## Search among crystals of space group R3 that contain phosphorus for a set mean nearest-neighbour distance

Target: a mean nearest-neighbour distance of 2.299 Å, within 0.040 Å, for one of 12 crystals of space group R3 that contain phosphorus. Calculations are done one at a time with PET-OMat-S in UPET 0.3.1. Listed below is the mean atomic mass of every candidate, known in advance.

| candidate | mean atomic mass (u) |
|---|---|
| Li16TaNbP8O | 24.0 |
| In8AsP7 | 75.6 |
| Ga3PN2 | 44.7 |
| AlGa5Sb3P3 | 69.5 |
| V3Al3P8 | 34.4 |
| B6PN5 | 13.8 |
| Sn3PO4F3 | 46.2 |
| In7As6P | 91.7 |
| TaWMoP3 | 92.3 |
| AlGa2P3 | 43.2 |
| CdFeCoSb2P6O24 | 29.7 |
| AlGa5P6 | 46.8 |

For crystals of space group R3 that contain phosphorus, earlier results link a higher mean atomic mass with a larger mean nearest-neighbour distance in most cases. Candidates are picked with this in mind.

The first calculation, for AlGa5P6, gives 2.382 Å. The result is above target. Next comes AlGa2P3, whose mean atomic mass is lower at 43.2 u, and it gives 2.382 Å. To bring the value down, V3Al3P8 is chosen (mean atomic mass 34.4 u, lower). Result: 2.303 Å. This is the crystal that was looked for, so the search stops here.